### A target minimum direct gap among crystals of two elements

Using VASP with HSE06, we calculate the minimum direct gap of 12 crystals of two elements one at a time until one comes within 0.200 eV of 1.604 eV. The structures used here come from a prior relaxation with r2SCAN.

We already know the mean atomic mass of each candidate, collected in the table below.

| candidate | structure | mean atomic mass (u) |
|---|---|---|
| CdS | rock salt | 72.2 |
| SiSn | Imm2 | 73.4 |
| SiC | Pnnm | 20.0 |
| SiGe11 | Cm | 68.9 |
| HfO2 | rutile | 70.2 |
| FeF2 | rutile | 31.3 |
| CdS | wurtzite | 72.2 |
| BSb | wurtzite | 66.3 |
| Rb2O | antifluorite | 62.3 |
| GaAs | zinc blende | 72.3 |
| CoF2 | P4_2/mnm | 32.3 |
| AlN | rock salt | 20.5 |

The choice is guided by earlier results for crystals of two elements: those whose mean atomic mass is higher mostly have a minimum direct gap that is smaller.

The search opens with FeF2, and its minimum direct gap is 3.927 eV. Too high, so a higher mean atomic mass is called for. The next choice is BSb, at 66.3 u, and it yields 2.004 eV. The last two results, joined by a straight line, suggest a mean atomic mass of about 73.6 u. The closest remaining match is SiSn, with 73.4 u, giving 0.682 eV. A straight line through the last two results puts the target at a mean atomic mass of about 68.4 u. Of the remaining candidates, SiGe11 (68.9 u) comes closest, and it gives 0.859 eV. The search ended without a match. Going by the results so far and the rule that guided the search, the wanted crystal should have a mean atomic mass between 66.3 u and 68.9 u, but none of the untried candidates falls in that range. The closest result was that of BSb, at 2.004 eV.